We are given 12 crystals of space group Imm2 and wish to find one whose minimum direct gap lies within 0.1 eV of 0.9 eV. The minimum direct gap is computed for a single candidate at a time, with HSE06@PBE in GPAW 26.7.0. All geometries were taken from earlier relaxations with r2SCAN.

For every candidate the mean atomic mass is known beforehand, as listed here.

| candidate | mean atomic mass (u) |
|---|---|
| Mg3Te2Se | 67.8 |
| NaNO2 | 17.2 |
| YAlInN3 | 45.5 |
| Hf2SiSnO8 | 52.6 |
| BaGe6N8 | 45.7 |
| ZnCdHgTe3 | 126.9 |
| B3P2N | 18.1 |
| Si7Ge3 | 41.4 |
| Mg2CdWSe6 | 81.9 |
| In3AsP2 | 80.2 |
| Si2SnPbO8 | 42.5 |
| Si2Ge3Sn | 65.5 |

For crystals of space group Imm2, earlier results indicate that the minimum direct gap is mostly smaller where the mean atomic mass is higher. We let this steer the search.

The first candidate is Mg2CdWSe6, whose minimum direct gap comes out at 1.1 eV.

Since the value is too high, we choose ZnCdHgTe3, with a higher mean atomic mass of 126.9 u, and obtain 1.0 eV.

This is the crystal that meets the target of 0.9 eV, and we stop after two runs.